# Screening crystals of space group P-4m2 for a given formation energy

The aim is to find which of 15 crystals of space group P-4m2 has a formation energy of -1.2903 eV/atom, to within 0.1000 eV/atom. The formation energy is calculated for one candidate at a time with rev-vdW-DF2 in VASP 6.6.1. The candidates, with their previously known mean atomic masses, are these:

| candidate | mean atomic mass (u) |
|---|---|
| SiGeO4 | 27.45 |
| MgCu2F12 | 25.29 |
| Pb2SeO | 127.34 |
| HfSnO4 | 60.20 |
| CrFeSe2 | 66.45 |
| ScZnTlC2 | 67.75 |
| CrTl2Ni3Se4 | 95.27 |
| YZnTlC2 | 76.54 |
| LuZnTlC2 | 93.75 |
| MgZnCl4 | 38.58 |
| MgAu2F12 | 43.08 |
| CrCuTe2 | 92.69 |
| FeCoTe2 | 92.49 |
| ScTaO4 | 48.32 |
| Zn3CrTl2Se4 | 97.28 |

Among crystals of space group P-4m2, a higher mean atomic mass has mostly gone with a higher formation energy in earlier results. This trend is used to choose which candidate to try.

1. First to be calculated is CrFeSe2, with a formation energy of -0.2758 eV/atom.
2. The result lies above the target. The next choice, MgAu2F12, has a lower mean atomic mass of 43.08 u and gives -1.3582 eV/atom.

This is the crystal that was sought, and the search ends here.